We want the strain along [0001] under uniaxial stress at which TiCu (WC type) has a density of states near the Fermi level of 1.219 states/eV per atom, to within 0.005 states/eV per atom. The runs below use PBE in FLEUR. For this question, the choice is limited to -2.4, -1.6, -0.8 and 0 %, since those are the only settings at which runs are possible.

We start at 0 %. This gives 1.191 states/eV per atom. Starting from an extreme setting, the first result was too low. Settings on that side are exhausted by definition, so we move inward to −1.6 %. The result there is 1.250 states/eV per atom. A linear estimate from the last two runs puts the target near −0.76 %. We run at −0.8 %, the closest available setting, and get 1.219 states/eV per atom. This is acceptably close to the target of 1.219 states/eV per atom, so the search is complete.